For AlGa5N6 (Cm), we searched for the strain along [010] under uniaxial stress at which the mean nearest-neighbour distance equals 1.9382 Å to within 0.0009 Å, using SevenNet-l3i5 as implemented in SevenNet. Only the settings -3.6, -2.4, -1.2 and 0 % are accessible in these calculations.

A first run at -3.6 % gives 1.9306 Å. Our value is too low. We know that stretching a crystal usually moves its atoms apart, so the next setting to try is -2.4 %, and it yields 1.9354 Å.

Fitting a straight line to the last two points gives an estimate of about -1.7 %. The next run is at the nearest available setting, -1.2 %, and gives 1.9397 Å. The search ends without a setting that satisfies the tolerance. Although the target of 1.9382 Å falls between the results at -2.4 % and -1.2 %, both miss it by more than the tolerance. The nearer result is that of -1.2 %, at 1.9397 Å, and interpolating linearly gives about -1.6 %.

For reference, every run discussed so far is collected in the following table in the order it was made.

| strain (%) | mean nearest-neighbour distance (Å) |
|---|---|
| -3.6 | 1.9306 |
| -2.4 | 1.9354 |
| -1.2 | 1.9397 |